A search over crystals of space group Amm2 that contain oxygen for a given density

Among 14 crystals of space group Amm2 that contain oxygen, one is sought with a density of 4.4 g/cm³, within 0.2 g/cm³. Since each density must be calculated with rev-vdW-DF2 in VASP 6.6.1, the candidates are taken one by one.

The following table gives the known mean atomic mass of every candidate.

| candidate | mean atomic mass (u) |
|---|---|
| NiHgO4 | 53.9 |
| MgSn3O4 | 55.6 |
| AgAu3O8 | 68.9 |
| ReMoO6 | 47.3 |
| WMo3O12 | 41.5 |
| MgCuO2 | 30.0 |
| CoAgO4 | 38.5 |
| NbSn2SbO6 | 54.8 |
| MoTeO6 | 39.9 |
| TaSn2SbO6 | 63.6 |
| Mo3Se4O5 | 57.0 |
| InTlH2O2 | 58.9 |
| MoSeO6 | 33.9 |
| K4BiAsO5 | 47.3 |

In earlier results for crystals of space group Amm2 that contain oxygen, the mean atomic mass and the density mostly rise together: a higher mean atomic mass goes with a higher density. This is used to select the next candidate. For AgAu3O8, taken first, the result is 8.6 g/cm³. This is too high, so a crystal with a lower mean atomic mass is chosen next: MoSeO6, with a mean atomic mass of 33.9 u. It gives 4.3 g/cm³. The result falls within the tolerance, and the search among the crystals stops here after two runs.